The aim is to find the thickness of a film with (11-20) faces at which CuAgI2 (P3m1) has a minimum direct gap of 1.974 eV, to within 0.040 eV. The runs use PBEsol in VASP. We can only run the calculations at 4.3, 6.5, 8.6 and 10.8 Å.

First setting: 8.6 Å. Result: 1.559 eV. This falls short of the target. A second run at 10.8 Å shows how the value responds, giving 1.400 eV. This moved away from the target. We switch to the other side and run at 4.3 Å, which gives 2.127 eV. Since the runs at 4.3 Å and 8.6 Å bracket the target, the next setting is 6.5 Å, in between. It gives 1.971 eV. That is within the tolerance, and the search ends after four runs.